The aim is to find the thickness of a film with (10-10) faces that brings the electron affinity of ScInS3 (P6_3/mmc) to 5.06 eV, with a tolerance of 0.04 eV. Runs were done with PBE in GPAW. Runs can only be performed at the following settings: 3.6, 7.2, 10.8 and 14.4 Å.

A first calculation was made at 10.8 Å, giving 4.79 eV. This is too low, and from one run the direction to go is not known, so a second run is made at 3.6 Å. It gives 5.50 eV. Since the target falls between the values obtained at 3.6 Å and 10.8 Å, a run at 7.2 Å was made, giving 5.04 eV. With this, the tolerance is satisfied and the search was stopped.